Using biaxial strain in the (001) plane to steer ZnGa2CdCu2S6 (P1) toward a chosen minimum direct gap

Target: a minimum direct gap of 0.69 eV for ZnGa2CdCu2S6 (P1), with a tolerance of 0.01 eV. The setting to vary is the biaxial strain in the (001) plane, and the calculations use r2SCAN in the unnamed plane-wave code. Only the settings -2.4, -1.2, 0, +1.2 and +2.4 % are available, so the search is limited to these values.

The first run, at 0 %, gives 0.81 eV.

Since the value is too high and one run cannot tell the direction, we also run at +2.4 %. The result is 0.69 eV. The value lies within the tolerance of the target, so no further runs are needed.